Which biaxial strain in the (001) plane gives Hf2SiSnO8 (I-4m2) a maximum zone-centre phonon frequency without LO shift of 894.62 cm⁻¹? We accept results within 3.00 cm⁻¹. The calculations use VASP with PBE. We can only run the calculation at -3, -1.5, 0, +1.5 and +3 %. No other settings are available.

At 0 %, the first run gives 914.74 cm⁻¹.

This is too high. One run does not show which way to go, so we try +3 %. It gives 895.27 cm⁻¹.

The value matches 894.62 cm⁻¹ within the tolerance, and no further run is needed.